We look for an effective electron mass of 0.10 mₑ, within 0.01 mₑ, among 9 crystals that contain arsenic. The candidates are calculated one after the other with PBE+D4, run in CP2K. A different method, PBE, was used to relax the structures first. Before we begin, it helps to see what is known. Earlier calculations give the following minimum direct gaps for the candidates.

```json
[
  {"candidate": "Al4SbAs2P", "structure": "Pmm2", "minimum direct gap (eV)": 0.83},
  {"candidate": "Al3AsP2", "structure": "P3m1", "minimum direct gap (eV)": 1.79},
  {"candidate": "B4SbAs2P", "structure": "Pmm2", "minimum direct gap (eV)": 0.83},
  {"candidate": "Al5GaAs6", "structure": "Pmm2", "minimum direct gap (eV)": 1.41},
  {"candidate": "Ga3As2P", "structure": "Imm2", "minimum direct gap (eV)": 0.53},
  {"candidate": "AlGa5As6", "structure": "R3", "minimum direct gap (eV)": 0.36},
  {"candidate": "Al5Sb2As3", "structure": "Imm2", "minimum direct gap (eV)": 0.84},
  {"candidate": "Ga2InAsP2", "structure": "Imm2", "minimum direct gap (eV)": 0.44},
  {"candidate": "GaAlAs2", "structure": "P3m1", "minimum direct gap (eV)": 0.72}
]
```

A trend from earlier results guides the choice. Among crystals that contain arsenic, those whose minimum direct gap is larger mostly have an effective electron mass that is larger. We start the search with AlGa5As6 and obtain 0.03 mₑ. That is too low, so next we pick a crystal with a larger minimum direct gap: Ga3As2P, at 0.53 eV. It gives 0.04 mₑ. Drawing a straight line through the last two results, we expect the target near a minimum direct gap of 1.55 eV. The closest remaining candidate is Al5GaAs6 at 1.41 eV, and it gives 0.10 mₑ. The result lies within the tolerance, so we have found the crystal we wanted after three runs.